Finding the biaxial strain in the (10-10) plane that gives SnPbSe2 (R-3m) a set mean nearest-neighbour distance

Goal: a mean nearest-neighbour distance of 3.0049 Å ± 0.0030 Å for SnPbSe2 (R-3m), by varying the biaxial strain in the (10-10) plane. Calculations: PBE, CP2K. The available settings are -3.6, -2.4, -1.2 and 0 %, and no others.

The first run, at 0 %, gives 3.0608 Å. Because stretching a crystal usually moves its atoms apart, a value that is too high calls for -1.2 %. Result: 3.0417 Å.

A straight line through the last two runs reaches the target near -3.5 %. The nearest available setting, -3.6 %, gives 3.0050 Å. The target of 3.0049 Å is met within the tolerance, and the search stops here.